Which biaxial strain in the (001) plane gives Zr2Ni (I4/mcm) a strain normal to the plane of 0.90 %, within 0.20 %? This is determined with MACE-MPA-0 in MACE 0.3.16. The settings open to calculation are -1.6, -0.8, +0.8 and +1.6 %, and no others.

A first run at +1.6 % yields -1.59 %. The value so far is too low. Since a crystal that is stretched in a plane usually gets thinner across it, the next run uses +0.8 %, which gives -0.82 %. Taking the last two runs as a straight line, the target falls at about -0.99 %. The closest setting available, -0.8 %, yields 0.86 %. That is close enough to the target, so the search stops here.

The following table collects the runs in the sequence in which they were performed.

| strain (%) | normal strain (%) |
|---|---|
| 1.6 | -1.59 |
| 0.8 | -0.82 |
| -0.8 | 0.86 |